Searching point defects in crystals that contain nitrogen for a target substitution energy

This search covered 10 point defects in crystals that contain nitrogen and sought a substitution energy of 2.96 eV, within 0.20 eV. Each candidate was calculated individually with PBE using GPAW 26.7.0.

Earlier calculations had provided the change in volume per atom for every candidate, as summarised in the following table.

```
candidate  crystal structure                      defect  change in volume (%)
SiGe5N8                  I-4  Sb-doped, cell of 28 atoms                  3.75
Si3Ge3N8                Imm2   C-doped, cell of 28 atoms                  1.04
Hf4C3N                 Pm-3m  Ti-doped, cell of 32 atoms                 -1.13
BN                  wurtzite   O-doped, cell of 36 atoms                  0.70
CdSiN2                   R3m   O-doped, cell of 28 atoms                  0.47
MgZrN2                  R-3m  Al-doped, cell of 28 atoms                 -1.91
ZrTiN2                  R-3m   W-doped, cell of 28 atoms                  0.07
Si2GeN4                  R3m   O-doped, cell of 28 atoms                  1.60
Zr2HfN3                P-3m1  Sn-doped, cell of 24 atoms                  2.44
Si3N4                  I-43d   C-doped, cell of 28 atoms                  1.20
```

The selection relied on a trend observed earlier for point defects in crystals that contain nitrogen: where the change in volume per atom was larger, the substitution energy was mostly higher as well. The search started with O-doped CdSiN2 and obtained -3.23 eV. The result fell short of the target, so a candidate with a larger change in volume per atom was calculated next. For Sb-doped SiGe5N8, with 3.75 %, the result was 3.38 eV. This result was too high, so a crystal with a smaller change in volume per atom was taken next: Sn-doped Zr2HfN3, with 2.44 %, gave 6.10 eV. Contrary to the guiding tendency, the result for Sn-doped Zr2HfN3 moved away from the target. Factors other than the change in volume per atom evidently played a role, and the search continued. Since the value exceeded the target, the next candidate was chosen with a smaller change in volume per atom. The calculation for C-doped Si3Ge3N8 (1.04 %) yielded 3.23 eV. A linear estimate from the last two results indicated a change in volume per atom of about 0.91 %. The nearest remaining candidate, O-doped BN (0.70 %), yielded 3.08 eV. This value fell within the tolerance, so the crystal was accepted and the search was concluded.